Target: a mean nearest-neighbour distance of 2.088 Å for Sr2MnFeO6 (Fm-3m), within 0.002 Å, reached by adjusting the pressure. Each run is a SevenNet-l3i5 calculation in SevenNet 0.13.0. Calculations are possible at 0, 2.5, 5 and 7.5 GPa and at no other setting.

At 0 GPa, the first result is 2.108 Å.
So far the result is too high. It is known that pressure usually brings the atoms closer together. The next setting was therefore 2.5 GPa, which gave 2.098 Å.
The last two runs, joined by a straight line, point to about 5.0 GPa. At 5 GPa, the nearest available, 2.088 Å is obtained.
The target of 2.088 Å is met within the tolerance. The search is complete after three runs.